## Target elastic constant C33 among crystals of space group R3m that contain nitrogen

Target: an elastic constant C33 of 383 GPa within 9 GPa, among 8 crystals of space group R3m that contain nitrogen. Each candidate is calculated in turn with PET-MAD-S 1.6 in UPET.

Earlier calculations give the following values of formation energy for the candidates:

```
candidate   formation energy (eV/atom)
TaNb3VN5                         -1.11
AlIn4Sb3N2                        0.14
Zr2HfNb2N5                       -1.64
In7P3N4                          -0.06
Al4Sb2PN                         -0.25
ZrHf2Ti2N5                       -1.93
In4Sb2PN                          0.01
Ga4Sb2PN                         -0.05
```

Earlier results for crystals of space group R3m that contain nitrogen show that a higher formation energy mostly goes with a lower elastic constant C33. This guides the choice among the candidates.

1. Starting with TaNb3VN5 gives 332 GPa.
2. Too low, hence a lower formation energy. Zr2HfNb2N5, at -1.64 eV/atom, gives 345 GPa.
3. To bring the value up, ZrHf2Ti2N5 with a lower formation energy (-1.93 eV/atom) is calculated next: 378 GPa.

This crystal meets the target 383 GPa within the tolerance and ends the search after three runs.